This search seeks the thickness of a film with (11-20) faces at which the band gap of CsGeBr3 (R3m) equals 2.06 eV within 0.04 eV, computed with PBE+D3 in CP2K. All crystal structures had been relaxed with PBE prior to these calculations. The accessible settings are restricted to 4, 8, 12 and 16 Å.

The run at 4 Å returns 2.96 eV. An end setting was tried first, and its result exceeded the target. Settings on one side are left, so 12 Å is run next, yielding 2.25 eV. The step went the right way but not far enough, so 16 Å follows. It gives 2.06 eV. With this result within tolerance, the search for 2.06 eV ends.